**Finding the pressure at which Na2S (antifluorite) reaches a target band gap**

At which pressure does the band gap of Na2S (antifluorite) reach 5.189 eV, within 0.020 eV? This question is answered by calculations with mBJ in VASP 6.6.1. The geometries entering these calculations come from an earlier relaxation with PBEsol. Calculations can be carried out only at the following settings: 0, 1.5, 3 and 6 GPa.

A first calculation is made at 0 GPa. The result is 5.094 eV. An extreme setting was tried first. Its result falls short of the target, which leaves settings on one side only. Next: 3 GPa, with 5.279 eV. According to a straight line through the last two points, the target lies at roughly 1.5 GPa. At 1.5 GPa, the nearest available setting, the value is 5.193 eV. This result lies within the tolerance of the target, and the search ends here.